**Setting the density of Au5Sn (R32) by way of the strain along [0001] under uniaxial stress**

At which strain along [0001] under uniaxial stress does the density of Au5Sn (R32) reach 17.085 g/cm³, within 0.005 g/cm³? Calculations with PBEsol in the unnamed plane-wave code should answer this. The available settings are -0.75, 0, +0.75 and +1.5 %, and no others.

The first run, at +1.5 %, gives 17.002 g/cm³. So far the result is too low. We know that stretching a crystal usually lowers its density. That points to 0 %, which gives 17.086 g/cm³. This meets the target, and we stop. An interpolation between the runs suggests that 17.085 g/cm³ is hit exactly at about +0.018 %.